Determination of the share of Cd replaced by Zn at which CdTe (zinc blende) attains a prescribed mean nearest-neighbour distance

The task is to find the share of Cd replaced by Zn at which the mean nearest-neighbour distance of CdTe (zinc blende) reaches 2.772 Å, within 0.009 Å. This is answered by calculations with LDA in the unnamed code. Runs are possible at 0, 25, 50, 75 and 100 %, and at no intermediate or other setting.

The search begins at 25 %, where the result is 2.674 Å. The value is too low, but the direction in which to move is not yet known. A second run is therefore made at 75 %, giving 2.626 Å. The last step took the result further from the target, so the search turns to 0 %, on the other side. It gives 2.775 Å. The result at 0 %, 2.775 Å, lies within the tolerance. The search therefore ends after three runs.